In this exercise we ask at which biaxial strain in the (11-20) plane the minimum direct gap of Mg3SeS2 (P-3m1) reaches 4.22 eV, within 0.01 eV. We answer it with HSE06@PBE calculations in GPAW. The structures used here were relaxed beforehand with LDA. Only the settings -2, -1, 0, +1 and +2 % are open to us, so we work with these.

At 0 %, the first calculation gives 4.13 eV. The value is below the target, but a single run does not show the direction. A second run at -2 % gives 4.22 eV. The result falls within the tolerance, so the search is finished after two runs.